At which biaxial strain in the (0001) plane does the volume per atom of GaN (wurtzite) reach 11.12 Å³, within 0.02 Å³? This section answers the question with PET-MAD-S 1.6 calculations in UPET. Calculations are available only at -2.25, -1.5, -0.75 and 0 %.

The initial run is made at 0 % and gives 11.37 Å³. So far the value is too high. It is known that stretching a crystal usually gives it more volume. The next run accordingly used −1.5 % and obtained 11.12 Å³. With this result inside the tolerance, the search is complete.